Finding a target maximum zone-centre phonon frequency without LO shift among crystals that contain germanium

Among 10 crystals that contain germanium, a maximum zone-centre phonon frequency without LO shift of 196 cm⁻¹ (tolerance 9 cm⁻¹) is sought. Each candidate is calculated in turn with PBEsol using GPAW. Earlier calculations give the volume per atom of each candidate:

```
candidate      structure  volume per atom (Å³)
Ni6SiGe2           P-62m                11.333
KNaAl2Ge2           P4mm                23.476
Si5Ge4C             Imm2                18.663
NiRuSiGe            P2_1                12.657
Sc3Ge2Cl           P-3m1                20.216
CaMgHfGe2           Cmmm                20.301
HfTiGe2             Amm2                16.969
Pt6SiGe2           P-62m                14.921
GeSn2Te2Se         P-3m1                27.485
MgInGe      half-Heusler                23.762
```

Among crystals that contain germanium, a larger volume per atom mostly goes with a lower maximum zone-centre phonon frequency without LO shift, according to earlier results. The search uses this. Run 1 is KNaAl2Ge2. Its maximum zone-centre phonon frequency without LO shift is 321 cm⁻¹. To bring the value down, GeSn2Te2Se is taken next, with a larger volume per atom of 27.485 Å³. It gives 160 cm⁻¹. Since the value is below the target, a candidate with a smaller volume per atom follows: MgInGe, at 23.762 Å³. Result: 180 cm⁻¹. Outcome: none. Interval for the volume per atom, from the results and the search rule: 23.476 Å³ to 23.762 Å³. Untried candidates in that interval: none. Closest result: MgInGe, 180 cm⁻¹.